The task is to find which of 12 crystals that contain sulfur has a density of 3.410 g/cm³, to within 0.100 g/cm³. We work through the candidates one by one. The calculations use PBE in the unnamed code. The following table lists the mean atomic mass of the candidates, which is already known.

```json
[
  {"candidate": "Zn4SeS3", "structure": "P3m1", "mean atomic mass (u)": 54.6},
  {"candidate": "Ti2SeS", "structure": "P-6m2", "mean atomic mass (u)": 51.7},
  {"candidate": "MgPbS2", "structure": "P3m1", "mean atomic mass (u)": 73.9},
  {"candidate": "Lu4Se3S", "structure": "Pm-3m", "mean atomic mass (u)": 121.1},
  {"candidate": "V4SeS7", "structure": "R3m", "mean atomic mass (u)": 42.3},
  {"candidate": "Cd4Sn2TeSeS4", "structure": "Amm2", "mean atomic mass (u)": 85.2},
  {"candidate": "CrAl3Cd2S8", "structure": "R-3m", "mean atomic mass (u)": 43.9},
  {"candidate": "Zn2CrAl3S8", "structure": "R-3m", "mean atomic mass (u)": 37.2},
  {"candidate": "Mg2Zn3CdSe5S", "structure": "P3m1", "mean atomic mass (u)": 65.3},
  {"candidate": "Mg2ZnGeS4", "structure": "P4mm", "mean atomic mass (u)": 39.4},
  {"candidate": "CaNi4S8", "structure": "R-3m", "mean atomic mass (u)": 40.9},
  {"candidate": "In8TeSeS6", "structure": "Cm", "mean atomic mass (u)": 82.3}
]
```

Earlier results for crystals that contain sulfur show a trend. Those with a higher mean atomic mass mostly have a higher density. I used this to choose the next candidate. For Mg2ZnGeS4, the first candidate, we get 3.595 g/cm³. That value is too high. We move to a lower mean atomic mass and take Zn2CrAl3S8, whose mean atomic mass is 37.2 u. The result is 3.383 g/cm³. This result is within the tolerance, so the search is over. This is the crystal we wanted.